Calculations with r2SCAN+D4 in VASP 6.6.1 are used to determine the pressure at which the lattice parameter c of LaC2 (I4/mmm) equals 6.4687 Å, within a tolerance of 0.0050 Å. The setup permits calculations at 0, 2, 4, 6 and 8 GPa, and no other values can be chosen.

A first calculation is made at 2 GPa. The result is 6.5294 Å. The value obtained so far is too high. Since pressure usually shortens the lattice parameters, the next run uses 6 GPa, which gives 6.4790 Å. The last step went in the right direction but not far enough, so the next run is made further on, at 8 GPa. It gives 6.4558 Å. The search ends without a setting that meets the tolerance. Between the neighbouring settings 6 GPa and 8 GPa the result passes the target of 6.4687 Å, yet both results lie outside the tolerance. The best available is 6 GPa, which gives 6.4790 Å, and a straight-line estimate puts the target at about 6.9 GPa.